For Co3Rh3Ru2 (P3m1), the task is to find the biaxial strain in the (0001) plane at which the density equals 10.580 g/cm³ to within 0.030 g/cm³. The runs below are PET-OMat-S calculations done in UPET 0.3.1. You may choose only among 0, +1, +2 and +3 %, since no other settings can be run.

As a starting point, we take +3 %. The result is 10.518 g/cm³.

At this point the value is too low. It is known that stretching a crystal usually lowers its density, so the search moves to +2 %. The result there is 10.665 g/cm³.

The search ends without a match. Between +2 % and +3 % the result passes 10.580 g/cm³, yet both values stay outside the tolerance. The best available choice is +3 %, which gives 10.518 g/cm³. A linear estimate places the target at about +2.6 %.